Goal: a mean nearest-neighbour distance of 2.652 Å for ZnTe (zinc blende), within 0.009 Å, by choosing the share of Zn replaced by Cd. Method: PBEsol, run in GPAW. Runs are available only at 0, 25, 50, 75 and 100 %.

First run: at 100 %, the result is 2.801 Å. The search starts at the edge of the range of settings. That first value is already too high. So every remaining candidate lies on one side. Next comes 75 %. The result is 2.701 Å.

The last step went the right way but not far enough. So the next run is at 50 %, further on. It gives 2.678 Å. A linear estimate from the last two runs points to about 22 %. The closest setting we can use is 25 %. The result there is 2.653 Å. That result is close enough to the target of 2.652 Å. The search stops here.